## Search among crystals of three elements for a target band gap

To identify a crystal with a band gap of 2.250 eV (tolerance 0.200 eV) among 15 crystals of three elements, candidates were calculated sequentially with RPBE in ABINIT 10.8.3. The crystal structures had been relaxed with PBEsol before these calculations.

The following table lists the candidates with their mean atomic masses, which are known beforehand.

| candidate | structure | mean atomic mass (u) |
|---|---|---|
| GeSiO3 | cubic perovskite | 29.74 |
| Al2SbAs | P-4m2 | 62.66 |
| Hg2SeS | P6_3mc | 128.05 |
| Li2HfTa | Pmm2 | 93.33 |
| SnPbO3 | cubic perovskite | 74.78 |
| Sc3InN4 | P-6m2 | 38.21 |
| TiSiO4 | P2 | 23.32 |
| Zn2SeS | P6_3mc | 60.45 |
| Cs3CdCl5 | I4/mcm | 76.49 |
| AlBN2 | R3m | 16.45 |
| Ga2InAs3 | I-4m2 | 79.84 |
| Al3InP4 | P-43m | 39.96 |
| BPS4 | I-4 | 28.34 |
| TiNbO4 | I-4m2 | 34.13 |
| TiTaC2 | R-3m | 63.21 |

Earlier results for crystals of three elements show that those with a higher mean atomic mass mostly have a smaller band gap. This guides the choice of candidates.

The search starts with SnPbO3, which gives 1.557 eV.

Below target. Next is Zn2SeS, with a lower mean atomic mass (60.45 u). Result: 1.746 eV.

The linear estimate is a mean atomic mass of about 22.24 u. Among the candidates not yet calculated, TiSiO4 is closest with 23.32 u. It gives 4.069 eV.

Since the value is above the target, Al3InP4 is chosen next for its higher mean atomic mass of 39.96 u. It yields 1.827 eV.

A straight line through the last two results puts the target at a mean atomic mass of about 36.82 u. Of the remaining candidates, Sc3InN4 comes nearest (38.21 u), and it gives 1.438 eV.

The result for Sc3InN4 moved away from the target, contrary to the rule of thumb, so the mean atomic mass is not the only factor. The search continues. Since the value is below the target, BPS4 is chosen next for its lower mean atomic mass of 28.34 u. It yields 2.335 eV.

The result matches the target, which identifies this crystal as the one sought and ends the search.